## Finding the biaxial strain in the (001) plane that gives SrSbSe2F (P4/nmm) its wanted mean nearest-neighbour distance

This search targets a mean nearest-neighbour distance of 2.586 Å, within 0.002 Å, for SrSbSe2F (P4/nmm). The variable is the biaxial strain in the (001) plane, and PBE+D3(BJ) calculations in Quantum ESPRESSO 7.5 supply each value. Only the settings -2.4, -1.2, 0, +1.2 and +2.4 % enter the calculations, so the answer must come from among them.

A first run at 0 % returns 2.597 Å.
The current result is too high, and stretching a crystal usually moves its atoms apart. The next run therefore uses −1.2 % and yields 2.587 Å.
This meets the target of 2.586 Å within the tolerance, so no further runs are needed.